From 11 crystals of space group P2_1/m, a crystal with a density of 7.5 g/cm³, within 0.3 g/cm³, was sought. Each candidate was calculated individually with PBE in SIESTA 5.4.2.

The table below lists the mean atomic mass, known in advance for each candidate.

```
candidate   mean atomic mass (u)
Ni2SiGe                    54.53
Ir2SiGe                   121.29
TaNbSe3                   102.15
NiPtSiGe                   88.62
ZrTiO4                     33.85
PdRuSi2                    65.91
VMoGe4                     72.90
Pt2SiGe                   122.72
BaNaLi4Si2                 30.53
Pd2SiGe                    78.39
TiIrSi2                    74.06
```

For crystals of space group P2_1/m, previous results indicated that a higher mean atomic mass was mostly accompanied by a higher density. This trend was used to choose the next candidate. Starting with Pt2SiGe, we obtained 12.5 g/cm³. As the last result was too high, the search moved to a lower mean atomic mass and took VMoGe4 (72.90 u), giving 7.6 g/cm³. This crystal met the requirement, and the search ended after two runs.